# Maximum zone-centre phonon frequency without LO shift across crystals of space group P4mm that contain nitrogen

This page tracks a search among 11 crystals of space group P4mm that contain nitrogen. The goal is a maximum zone-centre phonon frequency without LO shift of 734 cm⁻¹, give or take 7 cm⁻¹. Candidates are calculated one by one with SevenNet-l3i5 in SevenNet 0.13.0.

The table below shows the mean nearest-neighbour distance for each candidate. These values come from earlier calculations.

| candidate | mean nearest-neighbour distance (Å) |
|---|---|
| ZrTiNb2N4 | 2.170 |
| ZrHf2TiN4 | 2.197 |
| Ba2VPN4 | 2.068 |
| CaTaNO2 | 2.053 |
| Ba2VAsN4 | 2.129 |
| SrTaNO2 | 2.119 |
| Ti3NbCN3 | 2.119 |
| Ti3VCN3 | 2.075 |
| HfTi3CN3 | 2.120 |
| BaTaNO2 | 2.157 |
| SrMg2N2 | 2.184 |

We pick candidates using earlier results for crystals of space group P4mm that contain nitrogen. In that group, a larger mean nearest-neighbour distance mostly means a lower maximum zone-centre phonon frequency without LO shift.

The search begins with SrTaNO2, which gives 698 cm⁻¹. The value falls short. Ti3VCN3 has a smaller mean nearest-neighbour distance, namely 2.075 Å. We calculate it and get 671 cm⁻¹. With Ti3VCN3, the value moved away from the target. This shows that the mean nearest-neighbour distance is only a rough guide. Since the value is too low, we look for a smaller mean nearest-neighbour distance. CaTaNO2 has 2.053 Å. It gives 760 cm⁻¹. A straight line through the last two points hits the target near a mean nearest-neighbour distance of 2.059 Å. The best remaining match is Ba2VPN4, at 2.068 Å. Its result is 738 cm⁻¹. The result is close enough to the target. So this crystal is the one we wanted.